The aim is to locate the strain along [110] under uniaxial stress for which InP (zinc blende) has a maximum zone-centre phonon frequency without LO shift of 329.22 cm⁻¹, accurate to 0.50 cm⁻¹, and LAMMPS 22 Jul 2025 calculations at the Vashishta level serve this purpose. In practice this question can only be addressed at -3, -2, -1 and 0 %, since these are the only settings at which runs are possible.

The first run, at 0 %, gives 320.44 cm⁻¹. A value that is too low at the very end of the range leaves only the settings on one side to be tried, and the search accordingly moved to −1 %, where the result was 324.16 cm⁻¹. Linear estimation from the two most recent results places the target near −2.4 %. The closest setting on offer is −2 %, where the result is 327.21 cm⁻¹. A straight line through the last two runs reaches the target at about −2.7 %, and the nearest available setting, −3 %, gives 329.45 cm⁻¹. The result is therefore close enough to the target, and the search concluded after four runs.